At which biaxial strain in the (010) plane does the mean nearest-neighbour distance of WMo7N8 (Cm) come to 2.180 Å, within 0.003 Å? We find out with r2SCAN in VASP. Our data set gives results at -3, -1.5, 0, +1.5 and +3 % only.

We begin with -1.5 %. This gives 2.136 Å.
Physics points the way here: stretching a crystal usually moves its atoms apart. With the value too low, we pick +1.5 %. The result is 2.166 Å.
A straight line through the last two runs reaches the target at about +2.9 %. The nearest available setting is +3 %. It gives 2.180 Å.
This lies within the tolerance of the target, so the search ends.